One candidate at a time, the minimum direct gap of 8 crystals of four elements is calculated with PBEsol+D3(BJ) in GPAW 26.7.0 until one comes to 0.63 eV, within 0.07 eV. Before these calculations, all structures were relaxed with PBE+D3(BJ).

For all candidates, the mean atomic mass is known beforehand:

| candidate | structure | mean atomic mass (u) |
|---|---|---|
| RbNaBr2O8 | R3m | 33.02 |
| LuAgPF | R3m | 83.20 |
| BiSbTe2Se | P2_1/m | 132.98 |
| Ga6In2Se5S3 | P3m1 | 71.19 |
| Al2GaBN4 | Amm2 | 23.82 |
| AlGa2B3N6 | P-6 | 23.57 |
| Al2Ga3B3N8 | Pmm2 | 25.48 |
| ZnCdSnO3 | P4mm | 57.42 |

For crystals of four elements, previous results link a higher mean atomic mass to a smaller minimum direct gap in most cases, which informs the next choice.

1. The search starts with BiSbTe2Se, which gives 0.28 eV.
2. Too low. The next choice is LuAgPF, whose mean atomic mass is lower at 83.20 u. It yields 0.64 eV.

It matches the target of 0.63 eV. Search complete after two runs.